Selecting crystals of space group P3m1 that contain nitrogen by their density of states near the Fermi level: a worked example

Which of 10 crystals of space group P3m1 that contain nitrogen has a density of states near the Fermi level of 0.43 states/eV per atom, within 0.01 states/eV per atom? The density of states near the Fermi level is calculated for one candidate at a time with PBE in CP2K. Before these calculations, the structures had been relaxed with r2SCAN, which is a different method. The table below lists the mean atomic mass of each candidate, which is already known.

| candidate | mean atomic mass (u) |
|---|---|
| ZrHf2CN2 | 81.4 |
| AlMoN2 | 37.7 |
| Zr2VCN2 | 45.6 |
| In3As2N | 84.7 |
| HfTiCN | 63.1 |
| ZrMo2CN2 | 53.9 |
| TaNbN2 | 75.5 |
| Ta3NbN4 | 86.5 |
| HfNb2CN2 | 67.4 |
| ZrNb2CN2 | 52.8 |

To decide which candidate to try, we use what is known about crystals of space group P3m1 that contain nitrogen. Earlier results show that those with a higher mean atomic mass mostly have a lower density of states near the Fermi level.

Starting with ZrHf2CN2, we obtain 0.27 states/eV per atom. This is too low, so the next candidate should have a lower mean atomic mass. We take HfNb2CN2, whose mean atomic mass is 67.4 u. It gives 0.42 states/eV per atom. This matches the target of 0.43 states/eV per atom within the tolerance, so this crystal is the one we are looking for.